Search among crystals of space group P3m1 that contain nitrogen for a set electronic permittivity

The aim is to find, among 8 crystals of space group P3m1 that contain nitrogen, one with an electronic permittivity of 9.784 to within 0.100. Each candidate is calculated in turn with LDA in Quantum ESPRESSO 7.5.

For each candidate, the band gap is known from earlier calculations and is shown below.

```
candidate   band gap (eV)
YScN2                1.17
Sc2Al3GaN6           0.95
AlGa2N3              2.52
Al3GaIn2N6           1.82
YScGaN3              0.67
YAlN2                1.88
ScInN2               1.56
YScInN3              1.07
```

The choice is guided by earlier results for crystals of space group P3m1 that contain nitrogen: where the band gap is larger, the electronic permittivity is mostly lower.

1. The first candidate is YScN2, and its electronic permittivity comes out as 7.253.
2. Too low. The next choice is YScGaN3, whose band gap of 0.67 eV is smaller, and its result is 9.796.

This crystal falls within the tolerance and is therefore the match. The search took two runs.